Sought is the crystal among 9 films with (110) faces that contain iodine with an ionisation energy of 4.8 eV, within 0.1 eV. The ionisation energy is calculated one candidate at a time with r2SCAN in VASP 6.6.1.

Earlier calculations give the following values of band gap for the candidates.

```
candidate     crystal structure    film  band gap (eV)
CsTlICl(110)               P4mm  10.3 Å           3.29
TlPbI3(110)                Cmcm  17.5 Å           2.70
Rb2ICl(110)              P4/mmm   5.8 Å           4.46
Cs2IBr(110)              P4/mmm   9.3 Å           4.28
TlI(110)              CsCl type   8.9 Å           2.09
RbKIBr(110)              P4/mmm   3.5 Å           4.76
CuI(110)            zinc blende  14.8 Å           1.94
NaI(110)              rock salt  11.3 Å           3.92
Li3ICl2(110)             I4/mmm  13.7 Å           5.52
```

Among films with (110) faces that contain iodine, a larger band gap has mostly been found together with a higher ionisation energy in earlier calculations, and the search is guided accordingly.

1. First, NaI(110) is calculated. Its ionisation energy is 5.8 eV.
2. Since the value is too high, CuI(110) is calculated next for its smaller band gap of 1.94 eV. The result is 4.8 eV.

The crystal sought is thus identified after two runs.